## Candidates among crystals of space group P1 with a prescribed density

Calculations with PET-OMat-S in UPET, performed for one candidate at a time, were used to find which of 9 crystals of space group P1 has a density of 4.55 g/cm³, within 0.20 g/cm³. The mean atomic mass of each candidate is already known and listed below.

```
candidate      mean atomic mass (u)
HfMn3Fe3Si5Ge                  55.7
PtSi3P2                        56.9
Ga4Ag4TeSeS6                   69.3
TaVTe5Se3                     110.7
Al3Ga3AsP5                     43.3
Si9Ge3N16                      24.8
Al5Ga4In3As12                  69.1
K2Li8NbVO10                    19.9
Ag2Au3Pt5                     178.2
```

Earlier results for crystals of space group P1 show that those with a higher mean atomic mass mostly have a higher density, and this trend guided the choice of candidates. The first candidate, K2Li8NbVO10, gives a density of 2.98 g/cm³. Being too low, the value calls for a higher mean atomic mass. For Al3Ga3AsP5, with 43.3 u, the result is 3.38 g/cm³. Following the linear estimate of about 111.7 u for the mean atomic mass, the next candidate was TaVTe5Se3 (110.7 u), which yields 6.93 g/cm³. From the last two results, a straight line meets the target at a mean atomic mass of roughly 65.5 u. Among those left, Al5Ga4In3As12 is nearest with 69.1 u, and its result is 4.58 g/cm³. Since its value matches the target of 4.55 g/cm³ within the tolerance, this crystal is the one that was looked for.